Calculations with PBE in the unnamed plane-wave code determine the ionisation energy of 15 films with (001) faces, one at a time, until one comes to 5.9 eV, within 0.1 eV. Earlier calculations provide the band gap of all candidates. They are listed here.

```
candidate       crystal structure                     film  band gap (eV)
YTaO4(001)                   P2_1                    5.4 Å          2.359
Mg3Zn2O5(001)                Immm                   22.7 Å          1.286
SiGe6(001)                   C2/m          9.2 Å, H-capped          0.735
RbF(001)                rock salt                    8.6 Å          4.825
PdTe2(001)                   Pa-3                    6.8 Å          0.195
SnF2(001)                P4_12_12                   19.3 Å          3.358
Sc3Al2N5(001)                   –  11 Å, Al at the surface          0.334
TaInO4(001)                  P2/c                    7.8 Å          2.467
ScAl2InO6(001)             P2_1/c                    7.7 Å          1.363
CaBr2(001)                 rutile                    4.4 Å          4.727
HfO2(001)                  rutile                   14.6 Å          3.583
LiBr(001)               rock salt                   16.5 Å          4.863
Ba2MnO3(001)                 C2/c                   12.7 Å          0.581
MgTe(001)               rock salt                   14.9 Å          0.467
Si(001)                      Ia-3          6.7 Å, H-capped          0.739
```

Earlier data on films with (001) faces show that the ionisation energy is mostly higher where the band gap is larger. This holds for films with (001) faces and directs the search. The first candidate is Mg3Zn2O5(001), with an ionisation energy of 5.7 eV. The target lies above this value, so ScAl2InO6(001), at a larger band gap of 1.363 eV, is calculated next: 5.9 eV. The search ends with this crystal, which meets the target of 5.9 eV after two runs.